## Tuning the volume per atom of SnSiO4 (Pc) by biaxial strain in the (001) plane

The volume per atom of SnSiO4 (Pc) is to be brought to 14.967 Å³, within 0.050 Å³, by choosing the biaxial strain in the (001) plane. The calculations use VASP with LDA. Calculations can be done at -2, -1, 0, +1 and +2 % and at no other setting.

The search begins at 0 %, with a result of 15.230 Å³. It is known that stretching a crystal usually gives it more volume. With the current value too high, the search continues at −2 %, which yields 14.737 Å³.

A straight line through the two latest results crosses the target near −1.1 %. The closest available setting is −1 %, and it yields 14.984 Å³. With this value the target of 14.967 Å³ is met, and no further run is needed.

The following table gives each of these runs in order of execution.

```
strain (%)  volume per atom (Å³)
0                         15.230
−2                        14.737
−1                        14.984
```